Calculations with PET-OMat-S, carried out in UPET for one candidate after another, are used to find which of 15 crystals that contain indium has a mean nearest-neighbour distance of 2.6989 Å within 0.0300 Å. Each candidate's mean atomic mass is known beforehand and appears in the table below.

| candidate | mean atomic mass (u) |
|---|---|
| Al4GaInN6 (P3m1) | 31.38 |
| InTlCu2Se2S2 (P-4) | 83.54 |
| AlGaIn2Sb3As (Pmm2) | 95.82 |
| Al2InSb2As (I-4m2) | 81.20 |
| In2Ni6BiSb (Pmm2) | 91.25 |
| AlInAsP (Pm) | 61.92 |
| ScInGeSe4 (I-4m2) | 78.33 |
| In2Co (C2/c) | 96.19 |
| Al3GaIn2P6 (P-4m2) | 47.18 |
| In4AgAu (P4/mmm) | 127.35 |
| In6AsP5 (C222) | 76.56 |
| ScGaIn2O6 (R3) | 44.03 |
| Al3InP4 (Amm2) | 39.96 |
| AlGa2In3Te4S4 (Pm) | 82.11 |
| GaIn2N3 (Pm) | 56.90 |

Among crystals that contain indium, a higher mean atomic mass has mostly gone together with a larger mean nearest-neighbour distance in earlier results, and the search makes use of this.

The first candidate is In6AsP5, whose mean nearest-neighbour distance comes out at 2.5894 Å. Being too low, the value points to a higher mean atomic mass. Accordingly, InTlCu2Se2S2 (83.54 u) is calculated next, giving 2.4184 Å. The step to InTlCu2Se2S2 did not bring the value closer to the target, despite the rule of thumb. Evidently the mean atomic mass is not the only factor, and the search proceeds. Since the value falls short of the target, the search moves to In2Co, whose mean atomic mass of 96.19 u is higher. Its result is 2.6952 Å. The crystal sought is therefore this one, found within the tolerance of the target after three runs.